Finding a crystal with a set elastic constant C44 among crystals that contain lead

Aim: among 10 crystals that contain lead, find one with an elastic constant C44 of 30.21 GPa (tolerance 2.00 GPa). Each candidate is calculated in turn with PET-MAD-S 1.6, using UPET. Volume per atom for each candidate, from earlier calculations:

| candidate | structure | volume per atom (Å³) |
|---|---|---|
| MgCu2PbTe4 | I-4 | 31.00 |
| Ge7Pb | P3m1 | 25.29 |
| Cs2CdPbCl6 | Fm-3m | 32.56 |
| Si3Pb3N8 | R3 | 12.95 |
| Si3Ge4Pb | P3m1 | 23.86 |
| MgPb2Se3 | P-3m1 | 26.43 |
| LiPbBr3 | cubic perovskite | 40.95 |
| Nb6AlPb | Pm-3 | 18.44 |
| ZnPb2TeSe2 | I4/mmm | 27.70 |
| CdSnPbTe3 | P3m1 | 31.81 |

Guide for the search: among crystals that contain lead, the volume per atom and the elastic constant C44 have mostly moved in opposite directions in earlier results, a larger volume per atom going with a lower elastic constant C44. Started with CdSnPbTe3. Its elastic constant C44 comes out at 21.46 GPa. Going to a smaller volume per atom because the value is too low: ZnPb2TeSe2, volume per atom 27.70 Å³, result 5.77 GPa. ZnPb2TeSe2 breaks the rule of thumb, moving away from the target. So the volume per atom does not settle the matter by itself. Carrying on. Result below target. Next candidate Nb6AlPb, whose volume per atom of 18.44 Å³ is smaller. It gives 57.30 GPa. The last two results, joined by a straight line, meet the target at a volume per atom of about 23.31 Å³. Of the remaining crystals, Si3Ge4Pb (23.86 Å³) is closest. It gives 29.07 GPa. Match found: this is the crystal that was looked for. Search closed.